The search ran over 9 crystals of three elements, looking for a density of 3.540 g/cm³ within 0.200 g/cm³. Candidates were calculated one after another with vdW-DF-cx in VASP.

The mean atomic mass of every candidate was already known and was listed as follows.

| candidate | mean atomic mass (u) |
|---|---|
| MnFe2Ni (Pmmm) | 56.33 |
| Al2PN (P-3m1) | 24.74 |
| In2PN (P-3m1) | 68.66 |
| ZnSnN2 (P-6m2) | 53.03 |
| Zn2TeSe (P4/mmm) | 84.33 |
| Zr2SeS3 (P3m1) | 59.60 |
| Ga2PN (P-3m1) | 46.11 |
| InNi2Sn (Heusler) | 87.73 |
| WMoN2 (P3m1) | 76.95 |

We relied on a trend from earlier results for crystals of three elements: a higher mean atomic mass mostly came with a higher density.

First up was Zn2TeSe. Its density was 6.688 g/cm³.

With the result above the target, we chose Zr2SeS3, which had a lower mean atomic mass at 59.60 u, and got 4.390 g/cm³.

We drew a straight line through the last two points, which hit the target at a mean atomic mass of about 50.45 u. The closest remaining candidate was ZnSnN2 (53.03 u), and it came out at 5.974 g/cm³.

This time the rule of thumb failed. ZnSnN2 took us further from the target, so the mean atomic mass was not all that counted. We kept going. To bring the value down, the next pick had a lower mean atomic mass. It was Al2PN, whose mean atomic mass was 24.74 u, and the result was 3.495 g/cm³.

So this was the crystal we had been looking for.